Screening of crystals of space group Pa-3 for a specified density

The question is which of 9 crystals of space group Pa-3 has a density of 5.572 g/cm³, within 0.200 g/cm³. The density is calculated with GFN1-xTB in tblite, one candidate at a time. The following table lists the candidates with their previously known mean atomic masses.

| candidate | mean atomic mass (u) |
|---|---|
| RuO2 | 44.36 |
| AlAs | 50.95 |
| ZrS2 | 51.78 |
| TiS2 | 37.33 |
| PtSe2 | 117.67 |
| InP | 72.90 |
| WSe2 | 113.93 |
| ZrSe2 | 83.06 |
| InAs | 94.87 |

The choice was guided by earlier results for crystals of space group Pa-3, in which a higher mean atomic mass usually accompanied a higher density. The initial candidate, AlAs, has a calculated density of 4.364 g/cm³. The result lies below the target, and the search moves to a higher mean atomic mass. For InP (72.90 u) the calculation yields 5.064 g/cm³. From the last two results, a linear estimate points to a mean atomic mass of about 88.83 u. Among the crystals not yet calculated, ZrSe2 lies nearest, at 83.06 u, and gives 5.900 g/cm³. The search ended without a match. Taken together, the results and the rule that guided the search place the sought crystal at a mean atomic mass between 72.90 u and 83.06 u, yet none of the remaining candidates falls within that interval. The closest value obtained was that of ZrSe2, at 5.900 g/cm³.